The task was to find which of 11 crystals of two elements had a minimum direct gap of 0.93 eV, within 0.20 eV. The minimum direct gap was calculated with PBE in GPAW 26.7.0 for one candidate at a time.

From earlier calculations, the formation energy of every candidate was already known. These values are listed below.

```
candidate          formation energy (eV/atom)
Li2P3 (C2/m)                            -0.35
TlI (Cmcm)                              -0.75
NaF (rock salt)                         -2.71
MgS (zinc blende)                       -1.44
TiO2 (P4_2/nmc)                         -2.89
LiP5 (Pna2_1)                           -0.22
SiC (wurtzite)                          -0.24
Si7Ge3 (R3m)                             0.02
RbCl (rock salt)                        -1.99
ZrO2 (fluorite)                         -3.38
Zn3P2 (Ia-3)                            -0.18
```

For crystals of two elements, earlier results had shown that a higher formation energy mostly went with a smaller minimum direct gap. The next candidate was chosen with this in mind.

1. First, MgS was calculated, giving a minimum direct gap of 3.39 eV.
2. To bring the value down, a candidate with a higher formation energy was needed. The choice was Si7Ge3, at 0.02 eV/atom, and its result was 0.85 eV.

Since this was close enough to 0.93 eV, this crystal was the one looked for and the search ended after two runs.